At which biaxial strain in the (0001) plane does the volume per atom of LuYN2 (P-3m1) come to 13.88 Å³, within 0.04 Å³? We answer this with PBEsol calculations in GPAW. Runs are available at -1.2, 0, +1.2 and +2.4 % and at no other setting.

At 0 %, the first calculation yields 13.63 Å³. With the value too low, the study turns to the side that the physics favours, because stretching a crystal usually gives it more volume. It runs +1.2 % and obtains 13.88 Å³. This falls inside the tolerance, and no further run is needed.